We searched for the pressure that gave ScAl3N4 (Pm-3m) a volume per atom of 9.131 Å³, within 0.030 Å³. The calculations used MACE-MPA-0+D3(BJ) in MACE. We could run the calculations at 0, 4, 8 and 12 GPa and at no other settings.

The first run was at 0 GPa. It gave 9.199 Å³. Pressure lowers the volume per atom. The value so far was too high, so this fixed the side to search. We ran 4 GPa and obtained 9.037 Å³. The search ended without a match. 0 GPa and 4 GPa sat next to each other, and the target of 9.131 Å³ lay between their results. Both missed the tolerance. 0 GPa was closer and gave 9.199 Å³. Straight-line interpolation placed the target near 1.7 GPa.